The lattice parameter c of GaAlAs2 (P-4m2) is to be brought to 5.4701 Å, within 0.0100 Å, by choosing the share of As replaced by P. r2SCAN calculations in the unnamed code are used. Calculations are available only at 0, 25, 50, 75 and 100 %.

At 25 %, the first result is 5.6156 Å. The value is above the target. The direction is not yet known, so a second run follows at 0 %. The result is 5.6692 Å. By a linear estimate, the target lies at about 93 %. The run is made at 100 %, the nearest possible setting. It yields 5.4633 Å. The result lies within the tolerance. No further runs were needed.